# Setting pressure so that ZrMo2 (cubic Laves) has the wanted density

Question: at which pressure does the density of ZrMo2 (cubic Laves) reach 8.77 g/cm³, within 0.02 g/cm³? Answered with EAM calculations in LAMMPS. Runs are limited to 0, 2.5, 5 and 10 GPa.

Run 1 at 10 GPa yields 9.04 g/cm³. So far the result is too high. Because pressure raises the density, the search moves to 2.5 GPa. The result there is 8.76 g/cm³.

That lies close enough to the target of 8.77 g/cm³, and the search stops here after two runs. Exactly 8.77 g/cm³ corresponds to about 2.77 GPa, by interpolation.